The aim is to set the biaxial strain in the (001) plane so that SnS (Pnma) reaches a minimum direct gap of 5.923 eV, to within 0.005 eV. Calculations with LC-ωPBE in VASP are used for this. The structures were relaxed beforehand with r2SCAN. Runs are only possible at -1.6, -0.8, 0, +0.8 and +1.6 %.

A first calculation at +1.6 % gives 5.986 eV.

The first setting was the outermost one available. Its value was too high. So the remaining choices all lie on one side. We try +0.8 % next and obtain 5.952 eV.

Fit a straight line to the last two points. It meets the target at about +0.12 %. So the next run is at 0 %, the nearest setting, and gives 5.926 eV.

This meets the target of 5.923 eV. We stop here.

The following table gathers the runs just described. The order is that in which they were made.

| strain (%) | minimum direct gap (eV) |
|---|---|
| 1.6 | 5.986 |
| 0.8 | 5.952 |
| 0 | 5.926 |